Using GLLB-SC in GPAW 26.7.0, we look for the strain along [001] under uniaxial stress that brings the band gap of SiGe3O8 (P2/m) to 3.763 eV, within 0.003 eV. All structures here are relaxed beforehand with PBE. We restrict the search to -1.6, -0.8, 0, +0.8 and +1.6 %, since these are the only settings at which a run is possible.

We begin at 0 %, which gives 3.785 eV. Too high. With only one run we lack a direction, so we calculate at +1.6 % and find 3.762 eV. With this value inside the tolerance, the search is complete after two runs.